The task is to find which of 11 point defects in crystals that contain aluminium reaches a substitution energy of 2.2 eV ±0.2 eV. Candidates are run one by one with r2SCAN in VASP. The change in volume per atom of every candidate is already known from previous calculations:

```
candidate	crystal structure	defect	change in volume (%)
La3Al11	Immm	Zn-doped, cell of 28 atoms	-0.14
AlRu	CsCl type	Pb-doped, cell of 32 atoms	2.58
Al2O3	R-3c	V-doped, cell of 40 atoms	1.35
Al2InN3	P3m1	Cd-doped, cell of 36 atoms	2.53
AlIr	CsCl type	Co-doped, cell of 32 atoms	-0.70
AlIn3O6	R3	Hg-doped, cell of 40 atoms	0.75
Al2Ga4As3P3	P3m1	Ge-doped, cell of 36 atoms	0.71
Nb4Al2CN	P-3m1	Ta-doped, cell of 32 atoms	-0.09
GaAl3N4	P3m1	Ge-doped, cell of 32 atoms	1.12
Al5Mo	P6_322	W-doped, cell of 36 atoms	-0.03
AlNi	CsCl type	Pt-doped, cell of 32 atoms	0.78
```

The choice uses a trend from earlier results for point defects in crystals that contain aluminium: where the change in volume per atom is larger, the substitution energy is mostly higher too.

1. First up: Co-doped AlIr, giving 0.6 eV.
2. Fell short. Next, W-doped Al5Mo, whose change in volume per atom is larger at -0.03 %, gives 0.5 eV.
3. W-doped Al5Mo breaks the rule of thumb and moves away from the target. The change in volume per atom isn't everything. As the value fell short of the target, Pt-doped AlNi, whose change in volume per atom is larger at 0.78 %, was calculated next and gave 0.7 eV.
4. Too low. A larger change in volume per atom should help, so the next candidate is V-doped Al2O3, with a change in volume per atom of 1.35 %. It gives 2.3 eV.

It matches 2.2 eV, which ends the search after four runs.